Setting the band gap of GeO2 (P3_121) through the shear strain between [1-100] and [11-20]

Take GeO2 (P3_121). We change its shear strain between [1-100] and [11-20] until the band gap is 3.31 eV, within 0.01 eV. The calculations are PBEsol, done in the unnamed plane-wave code. The catch is that runs exist for 0, +2.25, +4.5 and +6.75 % and for nothing in between.

We start at 0 %. The result is 3.36 eV. With the extreme setting yielding an excessive value in the first run, the remaining candidates all lie on a single side. The subsequent calculation at +4.5 % returns 3.31 eV. This is close enough to 3.31 eV. We are done, after two runs.